We have 12 crystals of space group R3m and want one whose effective electron mass is 0.485 mₑ, give or take 0.050 mₑ. The effective electron mass is calculated with VASP at the PBEsol level, one crystal at a time. Here is the band gap of each candidate, as found in earlier calculations.

```
candidate        band gap (eV)
LiAlTe2                   0.36
NaNbO3                    2.24
AlIn4AsP4                 0.50
SrTiO3                    1.91
Cs2SnI3Cl3                0.78
AlGa4As5                  0.60
MgZn3CdSe5                0.91
Cd3PbSe4                  0.90
GaB4N5                    2.12
ScAgPt3O8                 1.13
Cs3RbLi2In2Cl12           3.35
LiScTe2                   1.26
```

For crystals of space group R3m, earlier results suggest that the effective electron mass is mostly larger where the band gap is larger. This is our guide in choosing the next candidate. Our first calculation is for NaNbO3, and it gives 0.678 mₑ. Too high. Following the rule of thumb, we move to a smaller band gap and try GaB4N5 (2.12 eV), which gives 0.479 mₑ. That falls within the tolerance, so the search among the crystals is complete.